We searched for the thickness of a film with (10-10) faces that brings the mean nearest-neighbour distance of Pd (hcp) to 2.6793 Å within 0.0030 Å, using PBEsol in SIESTA 5.4.2. Runs are available only at 4.7, 9.4, 14.1 and 18.8 Å.

A first calculation at 18.8 Å yields 2.7028 Å. Since the first run was already at an end of the range and came out too high, all remaining settings lie on one side. 14.1 Å is next and gives 2.6957 Å. Continuing in the same direction to 9.4 Å gives 2.6812 Å, since the last step was not enough. The target, 2.6793 Å, is met within tolerance, and the search ends.